# The mean nearest-neighbour distance of crystals that contain potassium: locating a chosen value

To find which of 9 crystals that contain potassium reaches a mean nearest-neighbour distance of 3.257 Å within 0.040 Å, calculations with SevenNet-0 in SevenNet 0.13.0 are made candidate by candidate.

The table below lists the mean atomic mass, already known, for each candidate.

```
candidate            mean atomic mass (u)
K3Bi2 (C2/c)                        107.1
K2AgBi (Cmcm)                        98.8
K4AgAuBi2 (C2/m)                    109.9
KScBr4 (Cmmm)                        67.3
KLiSe2 (P6_3/mmc)                    51.0
KNa2VF6 (Fm-3m)                      25.0
K2NaCoF6 (F-43m)                     27.4
KCaLuH6 (P-6m2)                      28.9
KNaO (half-Heusler)                  26.0
```

Since earlier results for crystals that contain potassium show a higher mean atomic mass mostly going with a larger mean nearest-neighbour distance, the candidates are chosen accordingly.

The search starts with KScBr4, which gives 2.757 Å. That is too low, so a crystal with a higher mean atomic mass comes next: K3Bi2, whose mean atomic mass is 107.1 u. It gives 3.439 Å. A straight line through the last two results puts the target at a mean atomic mass of about 96.5 u. Of those left, K2AgBi comes nearest (98.8 u), and it gives 3.249 Å. Since this is within the tolerance of the target value, this crystal is the one that was looked for, found after three runs.